Which share of Pd replaced by Au brings the density of Cu2AgPd3Sn2 (Pm) to 11.50 g/cm³, give or take 0.10 g/cm³? The calculations below, done with PBE in VASP, settle it. The available runs are at 0, 33.3, 66.7 and 100 %, and computing at any other setting was not possible.

Starting at 0 %, the result is 10.04 g/cm³. With the first run at the end of the range already too low, the search could only move one way. Running 33.3 % gave 10.81 g/cm³.

Based on a straight line through the previous two runs, about 63 % should do it. Running at 66.7 %, the nearest option, gives 11.52 g/cm³. With that, the target is met within tolerance and no further runs are needed.